To find a crystal among 11 crystals of space group C2/m with a band gap of 4.051 eV, within 0.200 eV, the candidates were calculated one by one with PBEsol, using GPAW 26.7.0. The crystal structures had been relaxed with PBE before these calculations were made. The search made use of the mean atomic mass, known for every candidate, as listed in the following table.

| candidate | mean atomic mass (u) |
|---|---|
| Na2MgSnSe4 | 63 |
| ZnSiO3 | 28 |
| SiGe4SnN8 | 39 |
| HfO2 | 70 |
| TaNb3O8 | 49 |
| Ti3SiO8 | 25 |
| TaAs2 | 110 |
| Na3HF2 | 18 |
| Na2LiBi3S6 | 73 |
| Cd8Ni3Ir3 | 118 |
| Pb6SeS5 | 124 |

Among crystals of space group C2/m, earlier results had shown that a higher mean atomic mass was mostly accompanied by a smaller band gap. I used this to choose the next candidate. First, TaNb3O8 was calculated, with a result of 0.000 eV. This was too low, so a crystal with a lower mean atomic mass was tried next: Na3HF2, with a mean atomic mass of 18 u. It gave 4.046 eV. This was the crystal that had been sought, and the search ended there.